For LiZnSb (P6_3mc), which pressure brings the volume per atom to 19.5 Å³? We accept a result within 0.1 Å³. Calculations are done with r2SCAN+rVV10, using VASP 6.6.1. The setting is limited to a fixed set. It can take 0, 1.5, 3 and 6 GPa, and nothing in between.

At 0 GPa, the first run gives 20.0 Å³. The value so far is too high. Since pressure lowers the volume per atom, the next setting is 3 GPa. It gives 19.0 Å³. A straight line through the last two runs reaches the target at about 1.5 GPa. The nearest available setting is 1.5 GPa. It gives 19.5 Å³. Close enough. The search stops after three runs.